Matching a target band gap within crystals of four elements

Among 11 crystals of four elements we look for a crystal whose band gap is 3.72 eV to within 0.10 eV. Each candidate is calculated separately with optB88-vdW, using VASP 6.6.1. The structures were not relaxed with the method used here but were obtained earlier with r2SCAN.

For all candidates the mean atomic mass is known in advance:

```
candidate,structure,mean atomic mass (u)
Sc2TaNbO8,P2,41.0
Ga2SiGeO7,Cm,32.0
GaCuSiSe4,I-4,68.2
K2GePbO4,C2,52.8
Mg2ZnSe2S,Cmc2_1,50.7
Ti2PdPtSi4,Pm,63.7
ZrCo6Si3Ge3,P-6m2,57.5
Zr2TiTaSi4,Pmm2,65.5
Ti2NbWSi4,Pmm2,60.6
Hf2VCN2,P3m1,74.7
Rb2InAgF6,Fm-3m,50.8
```

For crystals of four elements, earlier results suggest that a higher mean atomic mass usually comes with a smaller band gap, so the choice follows that trend.

We start with Mg2ZnSe2S, which gives 2.46 eV. The last value is too low. Choosing a lower mean atomic mass leads to Sc2TaNbO8, with a mean atomic mass of 41.0 u, which gives 3.66 eV. This crystal is the one sought, and the search ends.